### Biaxial strain in the (0001) plane required for a target band gap of ScGaN2 (P3m1)

Calculations with r2SCAN in VASP determine the biaxial strain in the (0001) plane at which the band gap of ScGaN2 (P3m1) comes to 2.809 eV, within 0.030 eV. Settings other than -2, -1, 0, +1 and +2 % are not available.

The first run, at +1 %, gives 2.395 eV. Since the result is too low and the direction is not yet known, a second run at 0 % follows, giving 2.555 eV. The last two runs, joined by a straight line, reach the target at about -1.6 %. The run at -2 %, the nearest setting, yields 2.813 eV. The result is within the tolerance, so the search stops here, after three runs.